Picking a crystal by work function from films with (110) faces that contain copper

Question: which of the 9 films with (110) faces that contain copper has a work function of 4.28 eV, within 0.03 eV? I calculate the work function with PBE in the unnamed plane-wave code, one candidate at a time.

Earlier calculations give the following mean nearest-neighbour distance for the candidates:

| candidate | crystal structure | film | mean nearest-neighbour distance (Å) |
|---|---|---|---|
| Hf2CuPt(110) | P4/mmm | 4.7 Å | 2.691 |
| Al2CuIr(110) | Cmme | 4.3 Å | 2.513 |
| TiAlCu2(110) | P4mm | 8.3 Å | 2.508 |
| Al2CoCu(110) | P4/mmm | 12.2 Å | 2.474 |
| YCu(110) | CsCl type | 7.3 Å | 2.926 |
| CuAuPtRu(110) | Pmm2 | 9.0 Å | 2.591 |
| Ni2Cu2Ag2AuSn(110) | – | 9 Å, Au at the surface | 2.600 |
| Ni2Cu2Ag2SnSb(110) | – | 9 Å, Sb at the surface | 2.607 |
| CoNi2CuSi4(110) | – | 9 Å, Cu at the surface | 2.322 |

For films with (110) faces that contain copper, earlier results suggest that the work function is mostly smaller where the mean nearest-neighbour distance is larger. I pick candidates on that basis.

1. Run 1 is CuAuPtRu(110), giving 5.19 eV.
2. Above target, so I go to YCu(110), with a larger mean nearest-neighbour distance of 2.926 Å, and get 3.21 eV.
3. A straight line through the last two results puts the target at a mean nearest-neighbour distance of about 2.745 Å. Of the candidates left, Hf2CuPt(110) is nearest (2.691 Å), and it gives 4.01 eV.
4. Taking the last two results as a straight line, the target lies at a mean nearest-neighbour distance near 2.612 Å, so I calculate Ni2Cu2Ag2SnSb(110) (2.607 Å) next: 4.29 eV.

This is the crystal sought. Search finished after four runs.